At which biaxial strain in the (10-10) plane does the band gap of WS2 (R3m) come to 1.07 eV, within 0.01 eV? I used rev-vdW-DF2 calculations in VASP to find out. Calculations are possible at -2, -1, 0, +1 and +2 % only, and at no other setting.

The first run, at 0 %, gives 0.99 eV.

Too low, but from one run alone I could not tell which way to move. A second run at +1 % gives 1.03 eV.

A straight line through the two latest runs points to about +2.0 %. The nearest available setting is +2 %, where I obtained 1.07 eV.

This is within the tolerance, so I ended the search here.